At which strain along [001] under uniaxial stress does the band gap of Mg3Al2N4 (C2/c) reach 2.648 eV, within 0.010 eV? We answer this with TPSS calculations in VASP. We used crystal structures relaxed earlier with PBE. The choice is restricted to the settings -3, -1.5, 0, +1.5 and +3 %, since runs are possible at these values only.

Our first run is at 0 % and gives 2.679 eV.

The value is above the target. One run alone cannot tell us the direction, so we try +1.5 % next and obtain 2.610 eV. The target of 2.648 eV falls in the gap between two neighbouring settings, 0 % and +1.5 %. Since neither result is within the tolerance, there is no setting to report. The best available is 0 %, which gives 2.679 eV, and a linear estimate between the two places the target at about +0.7 %.